For Ge (diamond), I searched for the biaxial strain in the (110) plane that sets its mean nearest-neighbour distance to 2.439 Å, within 0.001 Å, using PET-OMAD-S in UPET 0.3.1. Only the following settings could be computed: -1.5, -1, -0.5 and 0 %.

The first calculation, at 0 %, comes out at 2.456 Å. So far the value was too high. It is well established that stretching a crystal usually moves its atoms apart, so the next setting to try was -0.5 %, and it gave 2.447 Å. Drawing a straight line through the last two results, I expect the target near -0.94 %. I ran the closest available setting, -1 %, and got 2.439 Å. This is within the tolerance, so the search is over.